### Target maximum atomic spin moment within crystals that contain silicon

Using PBE+U in VASP, candidates from 13 crystals that contain silicon are calculated in turn to find a maximum atomic spin moment of 2.6 μB, within 0.2 μB.

Earlier calculations give the volume per atom of every candidate:

```
candidate	volume per atom (Å³)
VAg2SiO5 (P4/nmm)	13.05
FeNiSi2O6 (C2/c)	10.75
KGdSiS4 (P2_1/m)	25.62
KFeSi3O8 (P-1)	15.17
SrFe2Si2O8 (P-3)	15.07
Mn4SiO7 (P6_3)	11.78
BaNa4GdSi8 (Ima2)	24.25
Rb2NiSi2O6 (C222_1)	15.81
Eu2Cu3Si5 (Ibam)	17.26
GdCr4Si2 (P4_2/mnm)	14.53
Co4SiO7 (P6_3)	10.33
NaGdSi2O6 (P-1)	14.86
Eu2AgSi3 (Fddd)	23.30
```

Guide for the choice: in earlier results for crystals that contain silicon, volume per atom and maximum atomic spin moment mostly rise together, a larger volume per atom with a larger maximum atomic spin moment.

1. A first calculation for Mn4SiO7 gives 4.6 μB.
2. The value lies above the target. A smaller volume per atom is called for, and Co4SiO7, at 10.33 Å³, gives 2.7 μB.

The search ends here, with this crystal as the answer.